### Which of the crystals of three elements has the wanted band gap

Here the target is a band gap of 3.8 eV, within 0.2 eV. There are 14 crystals of three elements to choose from. We work through them one at a time with HSE03 in the unnamed code. The structures were relaxed beforehand with r2SCAN. For each candidate we already have the mean atomic mass:

```
candidate         structure  mean atomic mass (u)
TaNb3C4               Pm-3m                    63
In2SbN                  R3m                    91
TiNiO3                  R-3                    31
CsSeN                  Amm2                    75
SrCu2O2            I4_1/amd                    49
Sc4GaN5                Immm                    32
YSc4N5                 Immm                    34
Nb3AsP2                  C2                    69
HfPbO3     cubic perovskite                    87
Mg4Cd3O7               C2/m                    39
Ba2IrO4              I4/mmm                    76
Mg4Zn3O7               C2/m                    29
BaTiO3     cubic perovskite                    47
TaAlO4               Cmc2_1                    45
```

Earlier work on crystals of three elements helps here. In those crystals, the band gap mostly falls as the mean atomic mass rises. So we pick candidates accordingly. Start with HfPbO3. The calculated band gap is 3.3 eV. The value falls short. We choose CsSeN next, since its mean atomic mass, 75 u, is lower. It gives 0.0 eV. So CsSeN moved us away from the target. The rule of thumb fails here, and the mean atomic mass is not the whole story. The search goes on. A lower mean atomic mass should bring the value up. So we try TiNiO3, at 31 u. The result is 3.7 eV. The search ends here. This crystal is the one.